Screening crystals of three elements by effective electron mass

We search 11 crystals of three elements for an effective electron mass of 0.545 mₑ. The tolerance is 0.040 mₑ. Candidates are calculated one at a time with AM05 in SIESTA. For each candidate, earlier calculations provide the minimum direct gap. These values are collected below.

| candidate | structure | minimum direct gap (eV) |
|---|---|---|
| CuScO2 | P6_3/mmc | 2.45 |
| CdSiAs2 | I-42d | 0.62 |
| LiBS2 | R3m | 1.16 |
| MgZnSe2 | P6_3mc | 1.72 |
| YAlN2 | P4/mmm | 0.42 |
| Sc2SeO2 | I4/mmm | 2.00 |
| Zn3Sn2O5 | Imm2 | 2.11 |
| ZnPbTe2 | R3m | 1.53 |
| MgZnO2 | P4/mmm | 2.80 |
| MgPb2S3 | Immm | 1.38 |
| ZnCdSe2 | R3m | 0.82 |

We know something from earlier results. In crystals of three elements, the effective electron mass is mostly larger when the minimum direct gap is larger. The search uses this.

1. The first candidate is CuScO2. Its effective electron mass comes out as 1.043 mₑ.
2. Too high. The next choice is Zn3Sn2O5, whose minimum direct gap is smaller, at 2.11 eV. Its result is 0.529 mₑ.

This is the crystal we wanted. No further candidates are needed.